The aim is to find the thickness of a film with (110) faces at which the ionisation energy of AlSb (zinc blende) reaches 4.893 eV, within 0.004 eV. This is determined by calculations with PBE in VASP 6.6.1. The setting can take only the values 6.6, 11, 15.4 and 19.8 Å, and no others are available for calculation.

The search begins at 15.4 Å, where the result is 4.814 eV. With the value too low and the trend unknown, the next run is placed at 19.8 Å, giving 4.809 eV. The direction of the last step was wrong. A run at 11 Å, on the opposite side, yields 4.832 eV. The last step went the right way but not far enough, so the next run is made further on, at 6.6 Å. It gives 4.893 eV. This result lies within the tolerance, and the search ended.

The runs described above are listed in the following table in the order in which they were carried out.

| thickness (Å) | ionisation energy (eV) |
|---|---|
| 15.4 | 4.814 |
| 19.8 | 4.809 |
| 11 | 4.832 |
| 6.6 | 4.893 |